### Which of the crystals of space group I4/mmm has the wanted elastic constant C33?

Which of 10 crystals of space group I4/mmm has an elastic constant C33 of 482 GPa, within 10 GPa? We calculate the elastic constant C33 with PET-OMat-S in UPET 0.3.1, one candidate at a time.

From earlier calculations, each candidate has the following mean nearest-neighbour distance:

```
candidate  mean nearest-neighbour distance (Å)
Y2Sc3N5                                  2.256
CoPtMo2                                  2.669
Zr4CN3                                   2.301
Ir2RuSi6                                 2.464
ZrIn8                                    3.206
Co4Pd                                    2.474
FePd4Pt3                                 2.772
Hf4CN3                                   2.268
Ti4CN3                                   2.120
TaAl3                                    2.733
```

For crystals of space group I4/mmm, earlier results link a larger mean nearest-neighbour distance to a lower elastic constant C33 in most cases. We let this steer the search.

We start with FePd4Pt3, whose elastic constant C33 comes out at 209 GPa. Since the value lies below the target, we move to a smaller mean nearest-neighbour distance and take Y2Sc3N5, at 2.256 Å. It yields 332 GPa. The value is too low. Next comes Ti4CN3, whose mean nearest-neighbour distance of 2.120 Å is smaller, and it gives 495 GPa. The three runs do not produce a match. We expect the wanted crystal to have a mean nearest-neighbour distance between 2.120 Å and 2.256 Å, based on the results so far and the guiding rule, yet no untried candidate falls between these values. The closest result remains 495 GPa, for Ti4CN3.